The aim is to find which of 12 crystals that contain aluminium has a shear modulus of 54.5 GPa, within 4.0 GPa. The shear modulus is calculated for one candidate at a time with PBEsol in Quantum ESPRESSO.

For each candidate, the formation energy is already known from earlier calculations and is shown in the table.

```
candidate      structure  formation energy (eV/atom)
Al3SbAs2           I-4m2                       -0.31
Al2BAs2P           I-4m2                       -0.19
Sc2AlN3           I4/mmm                       -1.77
InAlN2              R-3m                       -0.49
Sc2AlGa3N6          P31m                       -1.12
AlGa2InO6          P-3m1                       -2.06
Al2GaP3             P3m1                       -0.52
Al2SbP              R-3m                       -0.17
SrAlGeH             P3m1                       -0.55
Sc3Al3Ga2Ir        P-62m                       -0.81
AlN          zinc blende                       -1.48
Al3BP4             P-43m                       -0.39
```

Earlier results for crystals that contain aluminium show that those with a higher formation energy mostly have a lower shear modulus. This was used to guide the choice.

Sc2AlN3 is calculated first. Its shear modulus is 167.0 GPa.

Since the value is too high, the next candidate should have a higher formation energy. Al2SbP (-0.17 eV/atom) is chosen and gives 26.8 GPa.

A straight line through the last two results puts the target at a formation energy of about -0.49 eV/atom. Of the crystals left, InAlN2 comes nearest, at -0.49 eV/atom, and gives 134.7 GPa.

Too high a value calls for a higher formation energy. The next candidate, Al2BAs2P with -0.19 eV/atom, gives 54.1 GPa.

With this result the search is complete: this crystal is the one required.